The question here is which of 9 crystals of space group F-43m has a formation energy of -0.175 eV/atom, within 0.030 eV/atom. The formation energy is calculated with MACE-MPA-0 in MACE, one candidate at a time.

For each candidate the mean nearest-neighbour distance is already known from earlier calculations. These values are collected below.

```json
[
  {"candidate": "InMo4Se8", "mean nearest-neighbour distance (Å)": 2.5175},
  {"candidate": "MnAgPtSn", "mean nearest-neighbour distance (Å)": 2.8278},
  {"candidate": "NiAu2Sn", "mean nearest-neighbour distance (Å)": 2.8242},
  {"candidate": "NiCu2Sn", "mean nearest-neighbour distance (Å)": 2.6186},
  {"candidate": "NaGaCd2", "mean nearest-neighbour distance (Å)": 3.0863},
  {"candidate": "InCuIr4O8", "mean nearest-neighbour distance (Å)": 2.0890},
  {"candidate": "BaCaYSbO6", "mean nearest-neighbour distance (Å)": 2.2159},
  {"candidate": "CaMg4Sc", "mean nearest-neighbour distance (Å)": 3.1815},
  {"candidate": "NiAg2Sn", "mean nearest-neighbour distance (Å)": 2.8099}
]
```

The choice is guided by a trend seen in earlier results for crystals of space group F-43m: a larger mean nearest-neighbour distance mostly comes with a higher formation energy.

A first calculation for BaCaYSbO6 yields a formation energy of -2.734 eV/atom. The value lies below the target, so the next candidate should have a larger mean nearest-neighbour distance. We choose NaGaCd2 (3.0863 Å) and obtain -0.052 eV/atom. The result is too high. Following the rule of thumb, we pick MnAgPtSn, which has a smaller mean nearest-neighbour distance of 2.8278 Å, and obtain -0.162 eV/atom. This crystal is the one we were looking for, found after three runs.